### Which of the crystals of space group P4/nmm that contain fluorine has the wanted lattice parameter c

We search 9 crystals of space group P4/nmm that contain fluorine for a lattice parameter c of 9.536 Å, within 0.090 Å. Candidates are calculated one by one with vdW-DF-cx in SIESTA. The mean atomic mass is already known for each candidate.

| candidate | mean atomic mass (u) |
|---|---|
| BaMgAsF | 64 |
| PbIF | 118 |
| SrCdF4 | 46 |
| BaSrF4 | 50 |
| SrMgF4 | 31 |
| SrCaF4 | 34 |
| BaCdAsF | 86 |
| BaZnAsF | 74 |
| BaHgAsF | 108 |

Earlier results for crystals of space group P4/nmm that contain fluorine link the two properties: a higher mean atomic mass usually means a smaller lattice parameter c. We use this to choose.

1. SrCdF4 is tried first. Its lattice parameter c is 11.256 Å.
2. This lies above the target. We move to a higher mean atomic mass and pick BaZnAsF (74 u). It gives 9.383 Å.
3. With a straight line through the last two results, we expect the target near a mean atomic mass of 72 u. We take BaMgAsF (64 u) and get 9.515 Å.

The target was 9.536 Å, and this crystal meets it. We stop after three runs.